## Which of the films that contain tungsten has the surface energy we are after?

In this example we search 12 films that contain tungsten for one with a surface energy of 2.963 J/m², within 0.060 J/m². Each candidate's surface energy is calculated in turn with PBEsol in Quantum ESPRESSO 7.5.

The table below lists the mean nearest-neighbour distance of each candidate, taken from earlier calculations.

```
candidate,crystal structure,film,mean nearest-neighbour distance (Å)
TiCu2AgW(110),I4mm,7.7 Å,2.58
W2Mo(001),Fmmm,13.4 Å,2.67
Ta2W(010),Fmmm,4.6 Å,2.68
WMoN2(100),Imm2,4.3 Å,2.08
WMo3N2(100),Imm2,8.4 Å,2.06
Sr2ZnWO6(010),P2_1/c,11.2 Å,1.99
FeCo2WP2(100),Pmn2_1,7.2 Å,2.23
W2MoSi6(100),Fmmm,4.5 Å,2.53
TaW3(010),Cmmm,6.8 Å,2.71
TiW4(010),Fmmm,9.0 Å,2.68
WMo2N3(11-20),P-6m2,4.3 Å,2.07
W3Mo2(110),C2/m,4.2 Å,2.47
```

For films that contain tungsten, earlier results suggest that the surface energy is mostly higher where the mean nearest-neighbour distance is larger. This is our guide in choosing the next candidate.

1. The search starts with Sr2ZnWO6(010), for which we obtain 1.229 J/m².
2. Since the value is too low, we look for a larger mean nearest-neighbour distance. TaW3(010) has 2.71 Å, and its result is 3.469 J/m².
3. A straight line through the last two results puts the target at a mean nearest-neighbour distance of about 2.55 Å. Of the crystals left, W2MoSi6(100) comes nearest, with 2.53 Å, and it gives 2.482 J/m².
4. Fitting a straight line to the last two results, we expect the target near a mean nearest-neighbour distance of 2.62 Å. We try TiCu2AgW(110), the nearest remaining candidate at 2.58 Å, and get 1.980 J/m².
5. This time the rule of thumb fails: TiCu2AgW(110) is further from the target than before. So mean nearest-neighbour distance is not all that counts, and we keep going. We are below the target, so we go to Ta2W(010), whose mean nearest-neighbour distance is larger at 2.68 Å. This gives 2.924 J/m².

This is close enough, so this crystal is our answer after five runs.